The question here is which strain along [010] under uniaxial stress brings the density of Co4B3 (C2/c) to 7.967 g/cm³, within 0.008 g/cm³. I ran PBEsol in VASP to find it. The available runs cover -3, -1.5, 0, +1.5 and +3 % and nothing in between.

The run at 0 % comes out at 7.925 g/cm³. With the value too low, I used what is known from physics: stretching a crystal usually lowers its density. That pointed me to -3 %, and the run gave 8.012 g/cm³. From a straight line through the last two runs I expect the target near -1.4 %, so I go to -1.5 %, the closest available. The result is 7.967 g/cm³. That is close enough, so no further runs were needed.